Sr2MoO4 (I4/mmm) and its density: a scan of pressure

This entry records a search for the pressure that brings the density of Sr2MoO4 (I4/mmm) to 6.04 g/cm³, with a tolerance of 0.01 g/cm³. Each run uses PBEsol in VASP. Runs can be carried out at 0, 2, 4 and 8 GPa, and nowhere in between.

At 0 GPa, the first calculation gives 5.76 g/cm³. At this stage the result is too low. It is known that pressure raises the density, so the search moved to 4 GPa, which gave 5.91 g/cm³. A straight line through the last two runs reaches the target at about 7.5 GPa. The nearest available setting is 8 GPa, which gives 6.04 g/cm³. As this is within the tolerance around the target, the search ends.